## Finding the biaxial strain in the (010) plane at which CrWB8 (C2/m) reaches a target mean nearest-neighbour distance

At which biaxial strain in the (010) plane does the mean nearest-neighbour distance of CrWB8 (C2/m) reach 1.8729 Å, within 0.0020 Å? This question is answered by calculations with PBEsol in VASP 6.6.1. Calculations can be carried out only at the following settings: 0, +0.8, +1.6 and +2.4 %.

The first run, at +1.6 %, gives 1.8595 Å. Because the current value is too low and stretching a crystal usually moves its atoms apart, the setting is moved accordingly. The run at +2.4 % gives 1.8739 Å. Since this is within the tolerance, the search is complete. By interpolation, the setting giving exactly 1.8729 Å is about +2.344 %.